### Minimum direct gap of B8SbAsP6 (Amm2) as a function of strain along [001] under uniaxial stress

This part of the data set records a search for the strain along [001] under uniaxial stress that brings the minimum direct gap of B8SbAsP6 (Amm2) to 1.774 eV, to within 0.020 eV, using calculations with HSE06 in VASP. The settings available for runs are -3.6, -2.4, -1.2 and 0 %, and each run uses exactly one of them.

The search begins at 0 %, where the result is 1.839 eV.

The search began at one end of the settings, where the result turned out too high. Only one direction was left open after that, and the following run, at −2.4 %, gave 1.580 eV.

The target now lies between the results at −2.4 % and 0 %, so the next run is at −1.2 %, between the two, and gives 1.773 eV.

This meets the target of 1.774 eV within the tolerance, and the search stopped after three runs in total.

The interpolated setting for exactly 1.774 eV lies at about −1.18 %.

For reference, the following table gives each of these runs in the sequence in which they were performed.

```
strain (%)  minimum direct gap (eV)
0                             1.839
−2.4                          1.580
−1.2                          1.773
```